## Using strain along [1-100] under uniaxial stress to adjust the uniaxial stress of TiMn2 (P6_3/mmc)

The question is this. At which strain along [1-100] under uniaxial stress does the uniaxial stress of TiMn2 (P6_3/mmc) reach −4.53 GPa, within 0.40 GPa? We answer it with calculations using PET-OMAD-S in UPET. Runs can only be made at -3, -1.5, +1.5 and +3 %.

Our first run is at −1.5 %. It yields −2.22 GPa. Here the result is too high. Since more stretching needs more tensile stress, we can tell where to look rather than guess. The next run uses −3 %, and it yields −4.67 GPa. The result lies within the tolerance, so no further runs are needed. An interpolation between the runs puts the exact value of −4.53 GPa at about −2.91 %.